**How to search films with (100) faces that contain germanium for a target work function**

We have 11 films with (100) faces that contain germanium, and we want to find one with a work function of 4.292 eV, within 0.030 eV. The work function is calculated with LDA in the unnamed code, one candidate at a time. The following table gives one value per candidate: its mean nearest-neighbour distance, as found in earlier calculations.

```
candidate	crystal structure	film	mean nearest-neighbour distance (Å)
Ni2SiGe(100)	P2_1	4.5 Å	2.3000
AlNi3Ge2(100)	–	8 Å, Al at the surface	2.3106
CoGe(100)	C2/m	5.6 Å	2.3114
Ni3SiGe2(100)	–	8 Å, Si at the surface	2.2809
NiPtSiGe(100)	P2_1	10.8 Å	2.3222
Si2Ge3C(100)	Imm2	5.5 Å	2.0443
TiGe2(100)	Fddd	6.2 Å	2.5181
Ni4Si2GeSn(100)	–	9 Å, Sn at the surface	2.3109
NiGe(100)	Pnma	10.5 Å	2.3147
Ni4PtSi2Ge(100)	–	9 Å, Pt at the surface	2.2837
Ni4PdSi2Ge(100)	–	9 Å, Pd at the surface	2.2773
```

Among films with (100) faces that contain germanium, a larger mean nearest-neighbour distance mostly goes together with a smaller work function, as earlier results show. This gives us a useful hint for choosing the next candidate. We begin the search with Si2Ge3C(100). The result is 5.115 eV. The result is above the target. Moving to a larger mean nearest-neighbour distance leads to NiPtSiGe(100), whose mean nearest-neighbour distance is 2.3222 Å. The calculation gives 5.022 eV. To bring the value down, a crystal with a larger mean nearest-neighbour distance is needed. TiGe2(100), with a mean nearest-neighbour distance of 2.5181 Å, gives 4.280 eV. This lies close enough to 4.292 eV, so the search ends with this crystal after three runs.